## Exercise: the band gap of BaSnO3 (R-3) as a function of the pressure

Suppose we need BaSnO3 (R-3) with a band gap of 3.954 eV, within 0.020 eV. Which pressure achieves this? Calculations with mBEEF in VASP will tell. Calculations are available only at the following settings: 0, 5, 10, 15 and 20 GPa.

A first calculation at 0 GPa returns 3.532 eV. Since the opening run sat at an end of the available settings and fell short of the target, the search can move in one direction only. The next candidate is 10 GPa, which yields 3.899 eV. That step went the right way but not far enough, so the next run is at 15 GPa, further on. It gives 3.964 eV. Since this result is within the tolerance of the target, no further run is needed. For exactly 3.954 eV, interpolation between the runs gives about 14.23 GPa.